We want to find the isotropic strain at which KZnF3 (cubic perovskite) has a width of the top valence band of 1.80 eV, give or take 0.02 eV. To find it, we run PBE in the unnamed plane-wave code. The set of possible runs is limited to -2.4, -1.8, -0.6 and 0 %.

Our first setting is 0 %, and it gives 1.51 eV.

So the opening run was at the edge of the range, and it gave too low a value. There is no room to go further out, which means every remaining candidate is on one side. We take -1.8 % next and get 1.81 eV.

That meets the target of 1.80 eV within the tolerance. The search took two runs in total.

For exactly 1.80 eV, interpolation between the runs gives a setting of about -1.740 %.